### Screening of films with (010) faces for a given density of states near the Fermi level

We screen 12 films with (010) faces for a density of states near the Fermi level of 0.740 states/eV per atom, with a tolerance of 0.050 states/eV per atom. Each calculation uses PBEsol in GPAW 26.7.0 and treats a single candidate. The table gives the mean nearest-neighbour distance of the candidates, taken from earlier calculations.

```
candidate	crystal structure	film	mean nearest-neighbour distance (Å)
TaNbAsP(010)	Imm2	10.2 Å	2.5122
PtIr(010)	Pmmn	5.8 Å	2.6605
Ta2S2O3(010)	–	13 Å, S at the surface	2.0264
NbMo(010)	Cmmm	4.5 Å	2.6425
TaNb3AsP3(010)	Cm	5.0 Å	2.4421
PdSe2(010)	Pa-3	6.3 Å	2.4639
Ru2AsP(010)	Pmn2_1	16.9 Å	2.3868
Zn2Al2Sn(010)	–	14 Å, Sn at the surface	2.7464
Ta3As2P(010)	Imm2	10.2 Å	2.5193
Si3Ge4C(010)	Cm	5.6 Å	2.1524
NiPtSiGe(010)	P2_1/m	5.3 Å	2.3096
HfTa3(010)	Cmmm	4.7 Å	2.7401
```

The choice of candidates follows a trend in earlier results for films with (010) faces. There, a larger mean nearest-neighbour distance mostly comes with a higher density of states near the Fermi level. NiPtSiGe(010) is calculated first. The result is 0.502 states/eV per atom. The result is too low. We therefore pick a crystal with a larger mean nearest-neighbour distance: Ru2AsP(010), at 2.3868 Å. It gives 0.752 states/eV per atom. With this result inside the tolerance, the search identifies this crystal and stops.